Pressure as a control of the band gap in W3MoS8 (P-6m2)

This section locates, by PBE+D3(BJ) calculations in VASP, the pressure for which the band gap of W3MoS8 (P-6m2) equals 0.724 eV within 0.020 eV. Calculations are available only at 0, 1.5, 3 and 6 GPa.

The first run, at 0 GPa, gives 0.832 eV.
At the extreme setting the first result was too high, which leaves settings on one side only. The next run, at 3 GPa, gave 0.657 eV.
The linear estimate from the last two runs places the target near 1.9 GPa. We run at 1.5 GPa, the closest available setting, and obtain 0.735 eV.
This result lies within the tolerance, which ends the search after three runs.